The search covers 12 crystals of space group R3. The target is a mean nearest-neighbour distance of 2.421 Å with a tolerance of 0.030 Å, and each candidate is calculated singly with PBEsol in VASP. The table below lists the candidates together with their mean atomic mass, which is already known.

```
candidate    mean atomic mass (u)
InAu4Bi                     185.3
Ti2AlGaO6                    28.8
CaNb2O6                      35.8
GaAu4Sb                     163.2
Y2AlGaO6                     37.1
Sc2TiInO6                    34.9
Cu3AuPd2Sn6                 109.4
LuAl4In3O12                  41.0
BaCaScNbO6                   41.1
Li2TaVSe6                    72.0
LaFeSb2O6                    53.4
YAl2InO6                     35.4
```

Among crystals of space group R3, the mean atomic mass and the mean nearest-neighbour distance mostly rise together, according to earlier results. The search uses this relation. For the first candidate, InAu4Bi, the mean nearest-neighbour distance is 2.859 Å. This result is too high. A crystal with a lower mean atomic mass is taken next. This is Cu3AuPd2Sn6, with a mean atomic mass of 109.4 u, and it gives 2.622 Å. A linear estimate based on the two most recent results suggests a mean atomic mass of about 45.0 u. The nearest remaining crystal is BaCaScNbO6, whose mean atomic mass is 41.1 u. It gives 2.104 Å. A straight line through the last two results puts the target at a mean atomic mass of about 82.9 u. Of the remaining candidates, Li2TaVSe6 comes nearest, with 72.0 u. It gives 2.427 Å. This crystal meets the target of 2.421 Å within the tolerance. Four runs were needed in total.